The task: find, among 15 crystals that contain scandium, one with a Young's modulus of 232.3 GPa, to within 10.0 GPa. Each candidate is calculated separately with PET-OMat-S+D3(BJ) in UPET 0.3.1.

The table lists the formation energy for each candidate. These values come from earlier calculations.

| candidate | formation energy (eV/atom) |
|---|---|
| Y3Sc2InN6 (P2/m) | -1.613 |
| ScNbSi2 (Pmn2_1) | -0.795 |
| Y2Sc3N5 (R-3m) | -2.006 |
| Sc6GaIn2N9 (P-31m) | -1.382 |
| ScAl2Ga2N5 (P1) | -1.013 |
| YSc4N5 (C2/m) | -2.060 |
| Sc2AlIn2N5 (Cm) | -0.989 |
| Sc2BiSbTe2Se4 (Cm) | -0.940 |
| YSc4Al2N7 (R3m) | -1.799 |
| Sc4C3 (R-3m) | -0.377 |
| Sc2Zn2S5 (P-3m1) | -1.372 |
| YScN2 (C2) | -1.978 |
| YSc2AlN4 (P4/mmm) | -1.750 |
| Sc2GaIn2N5 (R3m) | -0.797 |
| YSc2InN4 (Pmm2) | -1.473 |

We use a trend from earlier results. In crystals that contain scandium, the Young's modulus is mostly lower when the formation energy is higher.

We start with YSc2AlN4. The result is 342.1 GPa. This is too high. So the next crystal should have a higher formation energy. We take ScAl2Ga2N5, with formation energy -1.013 eV/atom. It gives 370.9 GPa. ScAl2Ga2N5 breaks the rule of thumb. Its result moved away from the target. Clearly formation energy is not the only factor. We go on. Since the result is too high, we choose a crystal with a higher formation energy. This is Sc4C3, at -0.377 eV/atom. Its result is 105.4 GPa. From a straight line through the two most recent points, a formation energy of about -0.681 eV/atom is expected to meet the target. Among those left, ScNbSi2 (-0.795 eV/atom) is nearest, and its result is 234.1 GPa. That matches the target. The search stops here.